### Search over share of Si replaced by Ge for a target density in Si (diamond)

The aim here is to find the share of Si replaced by Ge at which the density of Si (diamond) reaches 3.8 g/cm³ within 0.1 g/cm³, using PBE calculations in GPAW. Runs are available at 0, 12.5, 50, 87.5 and 100 % and at no other settings, which means the setting in question can only be one of these.

The initial run is made at 0 % and gives 2.3 g/cm³. With the first run placed at an extreme setting and its result too low, the remaining choices all lay on one side of it. The search therefore continued with 12.5 %, and the result there was 2.7 g/cm³. A straight line through the last two runs reaches the target at about 47 %, so the nearest available setting, 50 %, is taken next and gives 3.8 g/cm³. The target of 3.8 g/cm³ is reached at 50 %, which gives 3.8 g/cm³, after three runs.